This entry seeks a crystal with a formation energy of -1.42 eV/atom, within 0.06 eV/atom, among 10 crystals of space group R-3m. Each candidate is calculated in turn with PBE, using Quantum ESPRESSO 7.5. Each candidate's mean atomic mass, known beforehand, is given in the table below.

| candidate | mean atomic mass (u) |
|---|---|
| VMo2B6 | 34.2 |
| Al7Pt | 48.0 |
| Si4Ge | 37.0 |
| Li7AuO4 | 25.8 |
| CrMoC2 | 43.0 |
| Ti4CN3 | 30.7 |
| Al2Cu3Ag3 | 71.0 |
| AlNi | 42.8 |
| RhRu3 | 101.5 |
| Ca2HgB2O6 | 36.2 |

For crystals of space group R-3m, earlier calculations indicate that the formation energy is mostly higher where the mean atomic mass is higher. The selection of candidates follows this trend.

1. The first calculation, for Si4Ge, yields 0.01 eV/atom.
2. With the result above the target, Li7AuO4 follows, having a mean atomic mass of 25.8 u, which is lower. Its result is -1.43 eV/atom.

Li7AuO4 meets the target with -1.43 eV/atom, after two runs.